### Searching crystals of three elements for a given bulk modulus

Candidates: 11 crystals of three elements. Target bulk modulus: 104.6 GPa, within 8.0 GPa. Method: PET-OMat-S in UPET 0.3.1, one candidate at a time.

The volume per atom of every candidate is known from earlier calculations. It is listed below.

```
candidate,structure,volume per atom (Å³)
Al5InP6,Cm,21.71
ErAg4Re,F-43m,18.95
Zr5HfN6,Pmmm,12.05
Hf5NbN6,C2/m,11.58
Li2AgAu,Heusler,15.58
ThGa2Ru2,I4/mmm,18.59
Y3TiN4,Cmmm,13.26
AlCuAg2,Cm,15.53
Mg6Sb3As,R-3m,28.16
Ga5In3Sb8,I-4m2,32.44
NiPdGe4,R-3m,17.17
```

For crystals of three elements, volume per atom and bulk modulus tend to move in opposite directions. Earlier results show a larger volume per atom mostly paired with a lower bulk modulus. This steers the choice. Candidate one is ThGa2Ru2. Result: 137.2 GPa. Too high. Al5InP6, with a larger volume per atom of 21.71 Å³, comes next. It yields 78.0 GPa. A straight line through the last two results puts the target at a volume per atom of about 20.31 Å³. Of the remaining candidates, ErAg4Re comes nearest, at 18.95 Å³. It gives 101.4 GPa. This is the crystal that was looked for. The search took three runs.